Finding the number of layers that gives AsI3 (P-31m) a desired band gap

The question addressed here is at which number of layers the band gap of AsI3 (P-31m) reaches 2.22 eV, within 0.02 eV, and it is answered by PBE+D3(BJ) calculations in CP2K 2026.2. Calculations are available only at 1, 2, 3 and 4 layers, so the answer can be given only in terms of these settings.

Starting at 4 layers, the first run returns 1.88 eV. With the first run at one end of the range producing a value that was too low, only settings lying on one side were left to examine. Of these, 2 layers came next, and the result was 2.05 eV. The change went the right way without going far enough, so a run further along, at 1 layer, follows. It gives 2.21 eV. Since this agrees with the target of 2.22 eV within the tolerance, no further runs are needed.

The table below summarises these runs, each listed in its place in the sequence of the work.

| layers | band gap (eV) |
|---|---|
| 4 | 1.88 |
| 2 | 2.05 |
| 1 | 2.21 |